This section searches 12 crystals of space group P3m1 for one with a minimum direct gap of 2.1 eV within 0.1 eV. Each candidate's minimum direct gap is calculated in turn with HSE06, using VASP. Note on method: the structures were relaxed with PBEsol ahead of, and independently of, the calculations reported here. The mean atomic mass is already known for every candidate and is listed below.

```
candidate    mean atomic mass (u)
Si11Ge                       31.8
CsTiTlBr6                    96.1
Al4GaBN6                     22.7
MgZnCd2O4                    47.3
InBPN                        42.7
LiCuBrCl                     46.5
NaSbTeSe                     87.8
MgHg2Te3                    134.7
SiSnC                        52.9
Zn2HgS3                      71.3
Be2Cd4Se3S3                  66.7
Al3AsP2                      36.3
```

Previous results show a tendency, within crystals of space group P3m1, for a higher mean atomic mass to go with a smaller minimum direct gap. This informs the order in which candidates are examined.

LiCuBrCl is taken first, and its minimum direct gap is 3.2 eV.

Since the result is above the target, Zn2HgS3 is chosen next for its higher mean atomic mass of 71.3 u. Its result is 1.8 eV.

A straight line through the two most recent results gives an estimated mean atomic mass of 66.0 u for the target. Be2Cd4Se3S3, whose mean atomic mass of 66.7 u is the nearest available, gives 2.0 eV.

With this the search is complete after three runs: this is the crystal required.